### Si5Ge2Sn (P3m1): adjusting the pressure to obtain a set density

The question was at which pressure Si5Ge2Sn (P3m1) would have a density of 3.768 g/cm³, to within 0.010 g/cm³. Calculations with PBEsol in GPAW were used to answer it. Calculations could be done only for the settings 0, 2, 4 and 6 GPa, and no values between or beyond these were available.

The search began at 2 GPa, with a result of 3.867 g/cm³. At this point the value was too high. From physics, pressure raises the density. Following this, 0 GPa was run next and gave 3.773 g/cm³. This result was close enough to the target of 3.768 g/cm³, and the search was stopped after two runs.